# Finding the pressure that gives CaZrO3 (cubic perovskite) a chosen lattice parameter a

Rigid-ion Morse calculations in LAMMPS are used to find the pressure at which the lattice parameter a of CaZrO3 (cubic perovskite) equals 4.113 Å to within 0.002 Å. Runs are available at 0, 1.5, 3 and 4.5 GPa and at no other settings.

We begin at 0 GPa and obtain 4.124 Å. The value obtained so far is too high. Since pressure usually shortens the lattice parameters, the next run uses 3 GPa, which gives 4.103 Å. From the last two results, a linear estimate places the target at roughly 1.6 GPa. The run at 1.5 GPa, the nearest available setting, yields 4.113 Å. This is within the tolerance, so the search is complete.